Using HSE06@PBE in GPAW, I searched for the strain along [100] under uniaxial stress at which the calculated minimum direct gap of Ge8TeSe5S2 (Pm) equals 1.01 eV to within 0.01 eV. The structures used here had been relaxed with rev-vdW-DF2 in advance. Calculations can be carried out only at the following settings: -2, -1, 0, +1 and +2 %.

The initial calculation at 0 % resulted in 1.08 eV.

The result is too high, but one point cannot show the direction of change, so I added a run at +2 %. This gave 1.24 eV.

A linear estimate from the last two runs places the target near -0.9 %. I therefore ran at -1 %, the closest setting available, and obtained 1.01 eV.

This is close enough to 1.01 eV to fall within the tolerance, so no further runs were needed.